Runs in the unnamed code with PBE are used to find the pressure at which the volume per atom of BaTiO3 (P4mm) comes to 13.53 Å³, to within 0.07 Å³. Runs are possible only at -1, 0, 3, 7, 15, 30, 50, 75 and 100 GPa.

The first run, at 50 GPa, gives 10.66 Å³. So far the result is too low. It is known that pressure lowers the volume per atom. The search therefore moves to 15 GPa, which gives 12.02 Å³. The last two runs, joined by a straight line, point to about −23.9 GPa. The run is made at −1 GPa, the nearest setting, and gives 13.52 Å³. This lies close enough to the target of 13.53 Å³, and the search stops after three runs.